Which of 10 crystals that contain aluminium has a Debye temperature of 484 K? A deviation of up to 9 K is accepted. The Debye temperature is computed with PBEsol in the unnamed plane-wave code, for one crystal after another. Each candidate has a mean nearest-neighbour distance from earlier calculations. These values are collected in the following table.

| candidate | mean nearest-neighbour distance (Å) |
|---|---|
| LaScAl2O6 (P-3m1) | 1.93 |
| Al3Mo4 (P6/mmm) | 2.55 |
| AlCu2Mo (P4/mmm) | 2.54 |
| Ti6AlSnC2 (Fm-3m) | 2.26 |
| Al2Se3 (Immm) | 2.51 |
| Al4AsP3 (Amm2) | 2.38 |
| TaAlC2 (P4/mmm) | 2.18 |
| Al6Cu3Ir (P3m1) | 2.46 |
| AlGa2In3P6 (P31m) | 2.41 |
| ZrNb3Al2C2 (P3m1) | 2.36 |

Earlier results for crystals that contain aluminium show that those with a larger mean nearest-neighbour distance mostly have a lower Debye temperature. This guides the choice of candidates. Al2Se3 is calculated first. It gives 351 K. The target is higher than this result. The next choice is TaAlC2, whose mean nearest-neighbour distance is smaller, at 2.18 Å. It gives 664 K. A straight line through the last two results puts the target at a mean nearest-neighbour distance of about 2.37 Å. Among the remaining candidates, Al4AsP3 comes nearest, at 2.38 Å. It gives 484 K. This crystal is the one that was looked for. The search ends here.